At which biaxial strain in the (111) plane does the strain normal to the plane of AlN (zinc blende) come to 0.7 %, within 0.1 %? Calculations with PBEsol, run in the unnamed plane-wave code, are used to find out. The settings open to calculation are limited to -2, -1, +1 and +2 %.

The search begins at -1 %, which gives 0.4 %. At this stage the result is too low. It is known that a crystal that is stretched in a plane usually gets thinner across it, so the search moved to -2 %, which gave 0.7 %. That is close enough to the target of 0.7 %, and the search stops after two runs.